# Finding a wanted band gap among sheets that contain zirconium

Target: a band gap of 3.169 eV, within 0.090 eV. Candidates: 16 sheets that contain zirconium. Each is calculated with PBE+D3(BJ) in VASP 6.6.1, one at a time. The table below lists the mean nearest-neighbour distance of each candidate from earlier calculations.

```
candidate                       form  mean nearest-neighbour distance (Å)
ZrTiSeS5                    2 layers                                 2.34
ZrTiSe2S2               single layer                                 2.50
ZrHf4Se10               single layer                                 2.67
ZrTiS6                      2 layers                                 2.29
ZrHf2TiBr4N4            single layer                                 2.27
ZrHfP2Cl2               single layer                                 2.56
ZrSeS         turned 180°, Se over S                                 2.60
Zr2TeSe3                single layer                                 2.72
ZrMo2O8                     3 layers                                 1.79
ZrSnTe4                 single layer                                 2.91
ZrTiSe4                     3 layers                                 2.59
ZrHf3N4Cl4                  2 layers                                 2.32
ZrTiTe2Se2                  2 layers                                 2.65
ZrHfSeS5                single layer                                 2.38
ZrHfN2Cl2                   3 layers                                 2.33
ZrHfTeSe3                   3 layers                                 2.70
```

The choice is guided by earlier results for sheets that contain zirconium. In these, the band gap is mostly smaller where the mean nearest-neighbour distance is larger.

1. ZrHfP2Cl2 is calculated first. The band gap is 2.011 eV.
2. Too low. Next is ZrHf2TiBr4N4, whose mean nearest-neighbour distance is smaller at 2.27 Å. The result is 1.415 eV.
3. Contrary to the rule of thumb, the result for ZrHf2TiBr4N4 moved away from the target. The mean nearest-neighbour distance is not the only factor here. We go on. To bring the value up, a crystal with a smaller mean nearest-neighbour distance is chosen. This is ZrMo2O8 (1.79 Å), which gives 3.159 eV.

This crystal matches the target. No further candidates are needed.